Goal: find the biaxial strain in the (100) plane at which the minimum direct gap of SnS (Pnma) is 1.170 eV, give or take 0.010 eV. The calculations are done with rVV10 in the unnamed plane-wave code. The available settings are -2.4, -1.2, 0, +1.2 and +2.4 %, and no others can be run.

Starting at -1.2 %, we get 1.003 eV. That falls short of the target. To see which way to go we need a second run, at -2.4 %, and it gives 0.927 eV. Drawing a straight line through the last two results puts the target near +1.4 %. We run the closest setting, +1.2 %, and get 1.123 eV. The last two runs, joined by a straight line, point to about +2.1 %. So we take +2.4 %, the closest available setting, which gives 1.171 eV. This falls inside the tolerance, so the search is finished.

Below is the complete run log for this search, in the order the runs were made.

```
strain (%),minimum direct gap (eV)
-1.2,1.003
-2.4,0.927
1.2,1.123
2.4,1.171
```